# Screening crystals of two elements for a given minimum optical phonon frequency

The aim is to find, among 11 crystals of two elements, a crystal whose minimum optical phonon frequency is 70.0 cm⁻¹ to within 10.0 cm⁻¹. The minimum optical phonon frequency was computed with PET-OMAD-S in UPET, one candidate at a time. Below, the candidates are listed together with their volume per atom from earlier calculations.

```
candidate     structure  volume per atom (Å³)
InAu2            I4/mmm                18.691
TaPd2              Immm                15.283
NbSi               Cmcm                15.148
Si3Ge             P-4m2                20.596
Si9C               Imm2                17.643
Li2S       antifluorite                15.047
ReO3          ReO3 type                13.163
HfNi2       cubic Laves                13.340
Mg3Ag13            P4mm                16.837
Si7Sn              Pmm2                21.519
CuMo             P4/mmm                13.363
```

Earlier results for crystals of two elements show that those with a larger volume per atom mostly have a lower minimum optical phonon frequency. We use this to guide the choice of candidates.

A first calculation for HfNi2 gives 95.8 cm⁻¹. Too high a value calls for a larger volume per atom. The next candidate is Li2S, at 15.047 Å³, and it gives 331.2 cm⁻¹. For Li2S, the value moved away from the target instead of toward it. Clearly the volume per atom is not the only factor, but the search goes on. Since the result is too high, we moved to a larger volume per atom and calculated Si7Sn (21.519 Å³), obtaining 70.4 cm⁻¹. With this result, the crystal is identified after three runs.